For Ti3AlC2 (P6_3/mmc), we look for the biaxial strain in the (0001) plane giving a strain normal to the plane of 0.28 %, accepting results within 0.05 %. The calculations use PET-MAD-S 1.6 in UPET. The permitted settings are fixed at -1, -0.5, +0.5 and +1 %, and no other values can be requested.

Starting at -1 % gives a value of 0.54 %.

Because a crystal that is stretched in a plane usually gets thinner across it and the current value is too high, the workflow selects -0.5 % as the next setting. It returns 0.27 %. With this value inside the tolerance, the workflow finishes.